The question was at which strain along the line at right angles to a shortest lattice vector under uniaxial stress the minimum direct gap of MoO3 (single layer) reaches 2.34 eV, to within 0.02 eV. I've tried to answer it with PBE calculations in SIESTA. We can run at -1, -0.5, 0, +0.5 and +1 %, but not at anything in between or beyond those.

The first run, at 0 %, gave 2.52 eV. Too high, then, though from one point there's no telling which way to go. I therefore did a second run at +1 %, which came out at 2.71 eV. A straight line through the last two runs reaches the target at about −0.95 %. The nearest available setting is −1 %, which gave 2.34 eV. That falls within the tolerance, so no further runs were needed.